### Selecting from crystals that contain tin by mean nearest-neighbour distance

Which of 14 crystals that contain tin has a mean nearest-neighbour distance of 2.064 Å within 0.020 Å? The mean nearest-neighbour distance is calculated with rigid-ion Morse in LAMMPS 22 Jul 2025, one candidate at a time.

The table gives the known mean atomic mass of each candidate.

| candidate | mean atomic mass (u) |
|---|---|
| BaSr2MgSn2O8 (P-3m1) | 50 |
| SnO2 (Fddd) | 50 |
| SiGe2SnO8 (Pmmn) | 35 |
| BaSnO3 (P6_3/mmc) | 61 |
| SnSiO4 (P4_122) | 35 |
| Si6GeSnO16 (Fmmm) | 26 |
| MgZn3Sn2O8 (Pm) | 42 |
| Ge3SnO8 (Pmmm) | 39 |
| Mg2Zn2SiSnO8 (C2/m) | 32 |
| SrCaSn2O6 (Fm-3m) | 46 |
| TiSiSnO6 (P1) | 32 |
| Zn4SiSnO8 (I-4) | 38 |
| Zr2TiSnO8 (C222) | 40 |
| Ba3Al2SnO8 (Cm) | 51 |

The choice uses the trend found earlier for crystals that contain tin: a higher mean atomic mass mostly comes with a larger mean nearest-neighbour distance.

The search begins with SnSiO4, with a mean nearest-neighbour distance of 1.707 Å.

The value falls short of the target, so BaSnO3, with a higher mean atomic mass of 61 u, comes next and gives 2.201 Å.

Linearly, the last two results point to a mean atomic mass of about 54 u. Among the remaining candidates, Ba3Al2SnO8 (51 u) is closest. It gives 2.055 Å.

This crystal matches the target of 2.064 Å within tolerance and is the one sought, found after three runs.